Determination of the biaxial strain in the (100) plane yielding a specified in-plane stress for FeNi2 (Cmmm)

For FeNi2 (Cmmm), the biaxial strain in the (100) plane that brings the in-plane stress to −3.462 GPa within 0.300 GPa was sought through calculations with PET-OMat-S in UPET. Results can be obtained at -1.5, -0.75, +0.75 and +1.5 %, and at no other settings.

At +0.75 %, the first calculation yielded 1.506 GPa.

The result up to this point was too high. This, together with the fact that more stretching needs more tensile stress, led to −0.75 % being calculated next, and −1.585 GPa was obtained.

By a linear estimate, the target is reached at about −1.66 %. The run at the nearest setting, −1.5 %, yielded −3.386 GPa.

As this falls within the tolerance, no further settings were examined.